The question was which of 9 crystals of space group P6/mmm that contain silver would give a formation energy of -0.18 eV/atom, with a tolerance of 0.02 eV/atom. Candidates were calculated one after the other with r2SCAN in VASP 6.6.1. We started from the mean nearest-neighbour distance of the candidates, which earlier calculations had already provided, as given below.

| candidate | mean nearest-neighbour distance (Å) |
|---|---|
| Ag2P | 2.73 |
| BaAg5 | 2.93 |
| Ag2Pb | 2.92 |
| ThLaAg4 | 2.97 |
| Ag2Bi | 2.96 |
| NaAlAg3 | 2.77 |
| ThAg2 | 2.97 |
| Ag2Hg | 2.80 |
| LaAg2 | 2.96 |

Among crystals of space group P6/mmm that contain silver, earlier results indicated that the formation energy was mostly lower where the mean nearest-neighbour distance was larger. The search was guided by this.

First, Ag2Hg was calculated, giving a formation energy of 0.11 eV/atom. Since the value was too high, the next candidate had a larger mean nearest-neighbour distance. This was Ag2Pb, with a mean nearest-neighbour distance of 2.92 Å, and it gave 0.14 eV/atom. Against expectation from the rule of thumb, the value for Ag2Pb moved away from the target, so other factors besides mean nearest-neighbour distance played a part. The search was continued. Because the last result was too high, ThAg2, with a larger mean nearest-neighbour distance of 2.97 Å, was calculated next and gave -0.17 eV/atom. This was the crystal in question, found after three runs.